This section describes a search for the strain along [001] under uniaxial stress that brings the band gap of Na2H2SO (Pm) to 2.785 eV, within a tolerance of 0.007 eV. All runs used LDA in GPAW. Only the settings -0.8, 0, +0.8 and +1.6 % are accessible in these calculations.

The first run, at −0.8 %, gives 2.879 eV. Because the first run was made at an extreme setting and its value came out too high, the search can move in one direction only. With 0 %, the result is 2.831 eV.

The linear estimate based on the last two runs is about +0.77 %. At +0.8 %, the nearest setting available, the result is 2.787 eV. With this, the target of 2.785 eV is met within the tolerance, and the search is finished after three runs.